### Adjustment of biaxial strain in the (001) plane to set the density of HfTiPb2O6 (Fm-3m)

The density of HfTiPb2O6 (Fm-3m) was to be brought to 9.481 g/cm³, within 0.010 g/cm³, by choice of the biaxial strain in the (001) plane. The runs used PBEsol in VASP. The set of settings was fixed in advance at 0, +0.75, +1.5 and +2.25 %, so runs could be made at these values only.

A first run at +0.75 % gave 9.385 g/cm³. With the value so far too low, the search moved to the side indicated by the physics, because stretching a crystal usually lowers its density. The run at 0 % gave 9.479 g/cm³. This was close enough to 9.481 g/cm³, and the search was closed after two runs.